Finding the biaxial strain in the (0001) plane at which Ru4Si3Ge (R3) has a desired strain normal to the plane

The aim was to find the biaxial strain in the (0001) plane at which Ru4Si3Ge (R3) attained a strain normal to the plane of 0.63 % within 0.10 %. Calculations were performed with PBEsol in the unnamed code. Only the settings -2, -1, +1 and +2 % were available for the calculations.

The starting point was -2 %, with a result of 1.42 %. Because a crystal that is stretched in a plane usually gets thinner across it and the last result was too high, the search proceeded to +1 %. This run gave -0.65 %. A straight line through the last two runs reached the target at about -0.9 %. The nearest available setting, -1 %, gave 0.68 %. This met the target of 0.63 % within the tolerance, completing the search after three runs.